Searching crystals that contain aluminium for a given formation energy

To find a crystal with a formation energy of -2.89 eV/atom, within 0.08 eV/atom, candidates from a set of 10 crystals that contain aluminium are calculated one by one. The calculations use SevenNet-l3i5 in SevenNet.

The table below lists the mean nearest-neighbour distance of each candidate, taken from earlier calculations.

```
candidate              mean nearest-neighbour distance (Å)
TaAlO4 (P1)                                         1.8349
Al2CO (P-6m2)                                       2.0046
AlGa3As2P2 (P-4m2)                                  2.4211
Ti3Ta3Al2C4 (P3m1)                                  2.2695
Nb3Al2W3C4 (P3m1)                                   2.2531
SrAlGe (P-6m2)                                      2.8153
AlPt (CsCl type)                                    2.6767
AlSb (I-4m2)                                        2.8328
YAlIn2O6 (R3)                                       2.0271
BaNb2Al2Pb3O12 (I4mm)                               2.1218
```

Within crystals that contain aluminium, previous results show a link between the two properties: a larger mean nearest-neighbour distance mostly means a higher formation energy. The next candidate is chosen with this in mind.

The search starts with SrAlGe, whose formation energy turns out to be -0.48 eV/atom. Too high, so the next choice is YAlIn2O6, whose mean nearest-neighbour distance is smaller (2.0271 Å). The result is -2.35 eV/atom. That is above the target. The next candidate therefore has a smaller mean nearest-neighbour distance: TaAlO4, at 1.8349 Å, which gives -2.84 eV/atom. The search stops here, since this crystal is the one that was looked for.